### Tuning the band gap of SiO2 (P3_221) through the pressure

To find the pressure at which SiO2 (P3_221) attains a band gap of 6.24 eV, within 0.04 eV, we performed a series of PBE calculations with VASP. Since runs are possible only at 0, 5, 10 and 20 GPa, the answer is restricted to these values.

At 0 GPa, the initial run gives 5.67 eV.

The opening run used an extreme setting and fell short of the target. This left settings on only one side to test, so 10 GPa was tried next and yielded 6.25 eV.

This value lies within the tolerance, so the search was complete after two runs.